Search among crystals of space group P3m1 for a given minimum direct gap

Among 12 crystals of space group P3m1, a crystal with a minimum direct gap of 3.6 eV, within 0.1 eV, was sought. Candidates were calculated one after another with rSCAN in VASP 6.6.1.

Values of the volume per atom, taken from earlier calculations, were available for all candidates and are listed below.

| candidate | volume per atom (Å³) |
|---|---|
| ZnBeSe2 | 19.9 |
| NaPTeSe | 31.7 |
| Si3Sn | 23.5 |
| AlBN2 | 8.2 |
| Zn2TeS | 23.9 |
| La5AlO9 | 15.2 |
| Al2GaN3 | 10.7 |
| AlInSbAs | 28.9 |
| InAlSb2 | 32.3 |
| Ga2InAs3 | 24.7 |
| AlIn2N3 | 13.8 |
| CdPbTe2 | 41.0 |

Among crystals of space group P3m1, a larger volume per atom had mostly gone with a smaller minimum direct gap in earlier results, and the candidates were chosen accordingly.

First, La5AlO9 was calculated, giving 3.3 eV. The value lay below the target. AlIn2N3, with a smaller volume per atom of 13.8 Å³, was calculated next and gave 0.7 eV. Contrary to the rule of thumb, AlIn2N3 gave a result further from the target. The volume per atom evidently did not decide everything, and the search continued. Since the value was below the target, the search moved to a smaller volume per atom with AlBN2, at 8.2 Å³, which gave 5.7 eV. A linear estimate from the last two results placed the target near a volume per atom of 10.6 Å³. The closest remaining candidate was Al2GaN3, at 10.7 Å³, which gave 3.6 eV. This was the crystal that had been looked for, and the search ended.